**Finding the strain along [001] under uniaxial stress that gives Sc2AlN3 (I4/mmm) the wanted elastic constant C13**

The task is to find the strain along [001] under uniaxial stress at which the elastic constant C13 of Sc2AlN3 (I4/mmm) reaches 114.08 GPa, within 1.00 GPa. We answer this with PBEsol calculations in Quantum ESPRESSO. The available settings are 0, +1.5, +3 and +4.5 %. Nothing in between can be computed.

Our starting point is +4.5 %, with a result of 104.66 GPa.

The first run, at the outermost setting, gave a value that is too low. With that, the search can only move in one direction. Next comes +3 %, with a result of 113.53 GPa.

The result lies within the tolerance, which completes the search.